# Matching a required effective electron mass within crystals that contain oxygen

This section searches 8 crystals that contain oxygen for an effective electron mass of 0.559 mₑ, with a tolerance of 0.020 mₑ. Each candidate is calculated in turn with SCAN using VASP 6.6.1. The geometries had been optimized with LDA prior to the calculations reported here.

For each candidate, the band gap is known from earlier calculations and is given below.

```
candidate,structure,band gap (eV)
Ca2TiSnO6,I4/m,3.8
La2AlGaO6,C2/m,4.5
SrSnO3,P4/mbm,2.6
SnO2,P2_13,2.7
KLaHf2O6,P4/mmm,4.0
Hf3SnO8,P3m1,4.5
SrHfO3,P4/mbm,4.3
LiLaSb2O7,I-4m2,0.8
```

The choice of candidates is guided by earlier results for crystals that contain oxygen, in which a larger band gap mostly coincides with a larger effective electron mass. The search starts with LiLaSb2O7, whose effective electron mass comes out as 0.312 mₑ. Because the result is too low, SrSnO3 is calculated next. Its band gap of 2.6 eV is larger, and it yields 0.296 mₑ. The value for SrSnO3 departs from the expected trend and moves away from the target. This shows that the band gap is not the sole influence. The search continues. To raise the value, the next candidate is KLaHf2O6, with a larger band gap of 4.0 eV. Its result is 0.559 mₑ. This is the crystal that was looked for, and the search ends.